We want to find the share of Hf replaced by Ti at which ZrHf3O8 (I-42m) has a volume per atom of 10.824 Å³, give or take 0.030 Å³. The runs use MACE-MPA-0 in MACE. Only the settings 0, 33.3, 66.7 and 100 % can be computed, and the search is restricted to these values.

We start at 33.3 % and obtain 11.228 Å³. The value is above the target. With only one point we cannot tell the direction, so we try 66.7 % next and get 11.045 Å³. Still short of the target, though the direction is right. A run at 100 % gives 10.809 Å³. That is close enough to the target of 10.824 Å³, and the search stops after three runs. Interpolation between the runs puts exactly 10.824 Å³ at roughly 97.9 %.